Tuning the lattice parameter c of Si2SnC (R3m) by share of Sn replaced by Ge

Si2SnC (R3m): which share of Sn replaced by Ge gives a lattice parameter c of 18.043 Å, to within 0.040 Å? Calculations with PBE in the unnamed plane-wave code should answer this. We are restricted to 0, 33.3, 66.7 and 100 %. Any other setting cannot be run.

At 33.3 % the result is 18.148 Å.

Since the value is too high and one run cannot show the trend, a run at 100 % follows. It gives 17.739 Å.

Between 33.3 % and 100 % the target must be crossed, so 66.7 % next. Result: 17.932 Å.

Between 33.3 % and 66.7 % there is no further setting, and the target of 18.043 Å sits between them. Neither result is within tolerance. Nearest: 33.3 %, giving 18.148 Å. Interpolating linearly gives about 50 %.